**Worked example: the biaxial strain in the (0001) plane at which AlGaInP3 (P3m1) reaches a given density**

Worked exercise: using PET-OMat-S in UPET 0.3.1, determine the biaxial strain in the (0001) plane for which the density of AlGaInP3 (P3m1) equals 3.84 g/cm³ to within 0.01 g/cm³. The settings at which a run can be made are -3, -2, -1 and 0 %, and none besides.

The first run, at 0 %, gives 3.72 g/cm³.
As the current value is too low and stretching a crystal usually lowers its density, the search moves to -1 %. This gives 3.78 g/cm³.
From a linear estimate, about -2.0 % should hit the target. The closest available setting is -2 %, and its result is 3.84 g/cm³.
We are within the tolerance, so the search is complete.